# The biaxial strain in the (001) plane required for a chosen volume per atom in FeNi6Pt (P4/mmm)

Find the biaxial strain in the (001) plane for which the volume per atom of FeNi6Pt (P4/mmm) is 11.37 Å³, to within 0.02 Å³. The volume per atom comes from PBEsol calculations in VASP. The available settings are 0, +1.5, +3 and +4.5 %. There are no runs at any other setting.

At 0 %, the result is 11.13 Å³. The value so far is too low. Since stretching a crystal usually gives it more volume, the next setting to try is +1.5 %, on the side that this points to. It gives 11.26 Å³. A linear estimate from the last two runs gives about +2.8 %. The closest available setting is +3 %, and it gives 11.37 Å³. That is within the tolerance, so the search stops here.